Using PBEsol in VASP 6.6.1, the shear modulus of 8 crystals that contain indium is calculated one at a time until one comes to 32.8 GPa, within 2.0 GPa.

We already have the formation energy of each candidate from earlier calculations. I have listed them here:

\begin{tabular}{lrr}
\hline
candidate & structure & formation energy (eV/atom) \\
\hline
YAl2Ga2InN6 & P1 & -0.970 \\
Ga4In2Sb3As3 & P3m1 & -0.165 \\
ScAlIn2N4 & P3m1 & -0.747 \\
CuInS2 & P-4m2 & -0.511 \\
Ga4In3As7 & R3m & -0.234 \\
Al2InBi3 & P3m1 & 0.104 \\
AlGa2InSb4 & R3m & -0.087 \\
MgIn2GeN4 & I-4 & -0.344 \\
\hline
\end{tabular}

For crystals that contain indium, earlier results suggest that the formation energy and the shear modulus mostly move in opposite directions: a higher formation energy tends to mean a lower shear modulus. I chose the candidates with this in mind. The first calculation, for YAl2Ga2InN6, gave 76.9 GPa. Since the result is above the target, I moved to a higher formation energy and took Ga4In3As7 (-0.234 eV/atom), which gave 33.1 GPa. Since that is close enough to 32.8 GPa, this crystal is the one the search was meant to find, and the search ends after two runs.